**Finding a desired elastic constant C11 among crystals of three elements**

This search covers 11 crystals of three elements. We seek an elastic constant C11 of 46.55 GPa within 10.00 GPa. Each candidate is calculated in turn with optB88-vdW in CP2K. The volume per atom of the candidates, from earlier calculations, is listed below.

```
candidate,structure,volume per atom (Å³)
NbMoN2,P-6m2,10.72
LiAlS2,R-3m,16.04
GeIBr,P3m1,33.47
SiSeS,P3m1,20.36
SrCa2As2,P-3m1,30.50
Y2Ge2Te5,P-3m1,32.15
ZrSiS,P4/nmm,17.19
PbTiO3,cubic perovskite,12.52
MgSnO3,cubic perovskite,13.12
ReTeS,P6_3mc,21.64
Rb2PtH4,I4/mmm,20.62
```

Earlier results for crystals of three elements show that a larger volume per atom mostly goes with a lower elastic constant C11. This guides the choice. The search begins with MgSnO3, which gives 276.43 GPa. Too high, so a crystal with a larger volume per atom is tried: ReTeS, at 21.64 Å³, which gives 107.13 GPa. This is too high, so a crystal with a larger volume per atom is next: SrCa2As2, with 30.50 Å³. It gives 71.17 GPa. Since the value is too high, we try Y2Ge2Te5. Its volume per atom of 32.15 Å³ is larger. The result is 71.16 GPa. Since the value is too high, we try GeIBr. Its volume per atom of 33.47 Å³ is larger. The result is 42.83 GPa. The result is close enough to 46.55 GPa, so this is the crystal looked for.